# Setting the biaxial strain in the (010) plane to reach a target volume per atom in MgZnO2 (Cm)

This section finds the biaxial strain in the (010) plane that gives MgZnO2 (Cm) a volume per atom of 12.11 Å³, within 0.02 Å³. All runs used PBEsol as implemented in VASP. Only -1, 0, +1 and +2 % are available as settings for the runs.

The first run, at -1 %, gives 11.76 Å³. The current result is too low. Because stretching a crystal usually gives it more volume, the search moved to +1 %, which gave 11.98 Å³. A straight line through the last two runs reaches the target at about +2.2 %. The nearest available setting is +2 %, which gives 12.10 Å³. This lies within the tolerance, which ends the search after three runs.